## Which of the crystals that contain carbon has the wanted shear modulus

Find which of 14 crystals that contain carbon has a shear modulus within 5.00 GPa of 181.48 GPa. Each candidate is calculated in turn, using PET-OMAD-S in UPET.

From earlier calculations, the formation energies of the candidates are as follows.

| candidate | structure | formation energy (eV/atom) |
|---|---|---|
| NbC | zinc blende | 0.04 |
| TaNbVC2 | R3m | -0.57 |
| HfC | zinc blende | -0.24 |
| HfTaMoC3 | Imm2 | -0.56 |
| Ti3CN2 | C2/m | -1.67 |
| Ti6CN5 | C2/m | -1.82 |
| TiNbAlC | P-6m2 | -0.69 |
| Ta2Nb3C5 | R-3m | -0.66 |
| Lu2MgC2 | P-3m1 | 0.05 |
| Nb5C2N3 | Immm | -0.99 |
| Ti2VCN2 | P-3m1 | -1.39 |
| Nb8CN5 | C222 | -1.10 |
| Hf4C3N | Pm-3m | -1.31 |
| ZrTaC2 | P4/mmm | -0.85 |

For crystals that contain carbon, earlier results show the shear modulus is mostly lower where the formation energy is higher. That points the way.

Starting with Hf4C3N, the calculated shear modulus is 172.07 GPa. Since the value falls short of the target, we choose a lower formation energy: Ti2VCN2 (-1.39 eV/atom), which gives 165.85 GPa. Ti2VCN2 does not follow the rule of thumb: its result lies further from the target. Other factors besides the formation energy matter, and we continue. Since the value falls short of the target, we choose a lower formation energy: Ti3CN2 (-1.67 eV/atom), which gives 183.50 GPa. That is close enough to the target, so this crystal is the answer.